### Target refractive index among crystals that contain oxygen

We look among 10 crystals that contain oxygen for a refractive index of 1.95 within 0.03, calculating one candidate after another with r2SCAN in the unnamed plane-wave code. Earlier calculations give the band gap of each candidate:

| candidate | structure | band gap (eV) |
|---|---|---|
| BaBiAsO6 | P312 | 2.2 |
| SiO2 | P3_221 | 6.6 |
| Ba2CuO2F | R-3m | 2.5 |
| BaO2 | I4/mmm | 2.7 |
| KNbO3 | R3m | 2.8 |
| SnPbO3 | cubic perovskite | 2.2 |
| SrO | NiAs type | 3.5 |
| Na4WMoO8 | F-43m | 5.0 |
| NaLiNb2O6 | C2/c | 4.2 |
| Bi4IBr3O4 | Pm | 2.6 |

In earlier results for crystals that contain oxygen, band gaps and refractive indices mostly move in opposite directions, a larger band gap going with a lower refractive index. This guides the choice.

BaO2 comes first and yields 1.83. Below the target, so a smaller band gap is needed: BaBiAsO6, at 2.2 eV, gives 1.95. This matches 1.95 within the tolerance, so this crystal is the one looked for.